Among 15 crystals that contain lithium, one with a Young's modulus of 116.6 GPa, within 7.0 GPa, is sought. Calculations with SevenNet-l3i5+D3(BJ) in SevenNet 0.13.0 are run one candidate at a time.

Earlier calculations report the mean nearest-neighbour distance for all candidates. The values are collected in the following table.

| candidate | structure | mean nearest-neighbour distance (Å) |
|---|---|---|
| Li4TaNb3O12 | R3 | 1.93 |
| LiScSe2 | I4_1/amd | 2.68 |
| Li2BiCl5 | I4/m | 2.43 |
| Li2TaOF5 | P3_1 | 1.93 |
| LiAsO2 | R-3m | 2.18 |
| NaLiNbSbO6 | R3 | 2.01 |
| Li8GeO6 | R-3 | 1.91 |
| Na3LiS4 | P-3m1 | 2.48 |
| LiZnN | P2_1/c | 1.94 |
| LiBiCl4 | C2/m | 2.63 |
| LiBiSCl2 | Cmcm | 2.53 |
| Li2TaNbO6 | P4mm | 1.95 |
| Na4Li2CdBr8 | I4/mmm | 2.84 |
| NaLiTa2O6 | P4/mmm | 2.14 |
| Li2SbOF5 | P3_1 | 1.93 |

We choose candidates using a trend in earlier results for crystals that contain lithium. In these, the Young's modulus is mostly lower when the mean nearest-neighbour distance is larger.

Li4TaNb3O12 is the first candidate. It gives 132.2 GPa.

Too high. A crystal with a larger mean nearest-neighbour distance is next. NaLiNbSbO6 has 2.01 Å and gives 206.2 GPa.

NaLiNbSbO6 does not follow the rule of thumb. Its result lies further from the target, which shows that the mean nearest-neighbour distance is not all that counts. The search continues. Since the value is too high, we move to a larger mean nearest-neighbour distance. The candidate is Li2BiCl5 (2.43 Å), which gives 26.8 GPa.

Joining the last two results by a straight line points to a mean nearest-neighbour distance near 2.22 Å. LiAsO2 is nearest among those left, with 2.18 Å, and gives 120.4 GPa.

The value fits the target within the tolerance. The search ends after four runs.